At which strain along [0001] under uniaxial stress does Fe4Si3Sn (R3) have a volume per atom of 12.478 Å³? A deviation of up to 0.004 Å³ is accepted. The search uses PBE calculations run in VASP. The set of accessible settings is limited to -0.5, 0, +0.5 and +1 %.

The first setting is 0 %. It yields 12.508 Å³. The last result was too high. It follows from physics that stretching a crystal usually gives it more volume. The search accordingly proceeds to -0.5 %. The run gives 12.481 Å³. This lies within the tolerance. The search ends after two runs.